Setting thickness of a film with (001) faces so that IrMo (Pmma) has the wanted density of states near the Fermi level

We look for the thickness of a film with (001) faces that brings the density of states near the Fermi level of IrMo (Pmma) to 0.821 states/eV per atom, within 0.020 states/eV per atom, calculating each setting with PBEsol in VASP. Only the settings 4.8, 9.6, 14.4 and 19.2 Å are available, so the search is limited to these values.

Run one is at 4.8 Å. It gives 1.099 states/eV per atom. The value from the first run, made at the extreme setting, is too high. With only one direction left, we take 9.6 Å next. The result is 0.926 states/eV per atom. Right direction, but still short. Going on to 14.4 Å gives 0.835 states/eV per atom. The value lies within the tolerance of the target, so no further runs are needed.